# Which of the crystals of three elements has the wanted Debye temperature?

The goal is a Debye temperature of 563.22 K, within 20.00 K. There are 11 crystals of three elements to choose from, and each is calculated with HSE06 in the unnamed plane-wave code only when needed. The table below lists the volume per atom of every candidate, taken from earlier calculations.

| candidate | structure | volume per atom (Å³) |
|---|---|---|
| ZrV3C4 | Pm-3m | 9.8 |
| AlRu3W2 | P4/mmm | 14.1 |
| Nb2Al3Pt | P6_3/mmc | 15.5 |
| CdPb5S6 | C2/m | 25.6 |
| TiNbMo2 | F-43m | 16.0 |
| V6CoRh | Pm-3 | 12.6 |
| NbRhIr2 | P4/mmm | 14.5 |
| Ga2SiS | I-42d | 21.7 |
| VRuGe | P-6m2 | 13.7 |
| ZrTaC2 | R-3m | 11.8 |
| SrPdGe3 | I4mm | 20.6 |

For crystals of three elements, the volume per atom and the Debye temperature mostly move in opposite directions in earlier results, with a larger volume per atom going with a lower Debye temperature. The choice below follows this.

As a first candidate, TiNbMo2 gives 324.00 K.

Since the result is too low, we pick a crystal with a smaller volume per atom, namely ZrV3C4 (9.8 Å³), and get 898.94 K.

From a linear estimate based on the last two results, the target lies near a volume per atom of 13.4 Å³. We take VRuGe (13.7 Å³) and get 396.09 K.

Taking a straight line through the last two points, the target falls at a volume per atom of about 12.4 Å³. Nearest among the rest is V6CoRh at 12.6 Å³, giving 576.22 K.

The result for V6CoRh is 576.22 K, which meets the target. That makes four runs in all.